# In search of the right share of Ta replaced by Ti: the Grüneisen parameter of TaC (rock salt)

The aim here is to find the share of Ta replaced by Ti at which TaC (rock salt) attains a Grüneisen parameter of 1.91, to within 0.02. The answer comes from calculations with PBEsol, run in VASP 6.6.1. Calculations are available only at the following settings: 0, 25, 50, 75 and 100 %.

The first run, at 100 %, gives 1.57. With the extreme setting of the first run giving too low a result, every remaining candidate lay on a single side of it. Of these, 50 % was tried next, and the calculation returned 1.72. The last step went the right way but not far enough, so the next run is at 0 %, further on. It gives 1.92. With this result inside the tolerance, the search is complete after three runs.